Tuning the band gap of GaBPN (P3m1) by biaxial strain in the (0001) plane

At which biaxial strain in the (0001) plane does the band gap of GaBPN (P3m1) reach 1.316 eV, within 0.020 eV? This was determined by G0W0@PBE calculations in VASP. Structural relaxation was carried out beforehand with PBEsol, and the resulting structures were used without further change. The available settings are limited to 0, +1.2, +2.4 and +3.6 %.

Starting at +2.4 %, the calculation returns 1.373 eV.

A second run at +3.6 % is needed to find the direction, since the value so far is too high. It returns 1.266 eV. The search ends without a setting that satisfies the tolerance. The target, 1.316 eV, falls between the results for the adjacent settings +2.4 % and +3.6 %. Of these, +3.6 % comes closest, giving 1.266 eV. Interpolating linearly, the target would be reached at approximately +3.0 %.